This entry searches for the biaxial strain in the (0001) plane at which the density of ScInN2 (P3m1) is 5.378 g/cm³, allowing 0.007 g/cm³. revPBE+D3(BJ)-ATM calculations in the unnamed code supply the values. The calculations can be set up at -3, -2, -1 and 0 %, and at no other settings.

The first run, at 0 %, gives 5.236 g/cm³. So far the result is too low. It is known that stretching a crystal usually lowers its density. That points to −1 % as the next setting, and it gives 5.277 g/cm³. From the last two runs, a linear estimate gives −3.5 %. The closest setting available is −3 %, and it gives 5.379 g/cm³. The result is within the tolerance, so no further runs are needed. The search took three runs in total.